Here we search for a density of 7.27 g/cm³, within 0.30 g/cm³, among 13 crystals of space group P4/mmm. Candidates are calculated one at a time with PBE in the unnamed plane-wave code.

The following table gives the known mean atomic mass for each candidate.

| candidate | mean atomic mass (u) |
|---|---|
| SiCl | 32 |
| GaSbTe4 | 117 |
| ScW | 114 |
| MgSiN | 22 |
| B2SbP3 | 39 |
| GaInPdSe2 | 90 |
| NbRu2N3 | 56 |
| NiSi2 | 38 |
| Bi2Te2O3 | 103 |
| WMo3 | 118 |
| MgZrC | 43 |
| Ta2S | 131 |
| KZnI3 | 97 |

Among crystals of space group P4/mmm, earlier results show the density mostly rising with the mean atomic mass: a higher mean atomic mass usually means a higher density. This guides the search. Starting with MgSiN, we get a density of 3.06 g/cm³. The result is below the target. We therefore pick a crystal with a higher mean atomic mass, NbRu2N3 (56 u), and get 7.20 g/cm³. This lies within the tolerance of the target, so we have found our crystal.